The task is to find a crystal with a lattice parameter a of 3.94 Å, within 0.01 Å, among 12 crystals of space group R-3m that contain sulfur. Each candidate is calculated separately with PBE+D3 in CP2K 2026.2.

The table below lists the mean atomic masses of the candidates, which are already known.

```
candidate  mean atomic mass (u)
CsLaS2                       84
Bi2Se2S                     122
CsLuS2                       93
NaBiS2                       74
KLuS2                        70
Cd2SeS                       84
Ag2SeS                       82
CdPbS2                       96
ZnPb3S4                     102
NaLuS2                       66
Bi2S3                       103
LiSbS2                       48
```

For crystals of space group R-3m that contain sulfur, previous results link the two properties. A higher mean atomic mass usually comes with a larger lattice parameter a. This guides the choice.

A first calculation for CsLaS2 gives a lattice parameter a of 4.33 Å. The next candidate, LiSbS2, has a lower mean atomic mass of 48 u, since the last result was too high. It gives 3.89 Å. The value lies below the target. A higher mean atomic mass is called for, and NaLuS2, at 66 u, gives 3.87 Å. With NaLuS2, the search moves away from the target. The mean atomic mass clearly does not account for everything. We proceed nonetheless. Since the value is too low, the next candidate should have a higher mean atomic mass. For NaBiS2 (74 u), the result is 4.06 Å. By a linear estimate from the last two results, the target corresponds to a mean atomic mass near 69 u. The closest remaining candidate is KLuS2 (70 u), which yields 3.94 Å. The result falls within the tolerance around the target. This crystal is therefore the one looked for, found after five runs.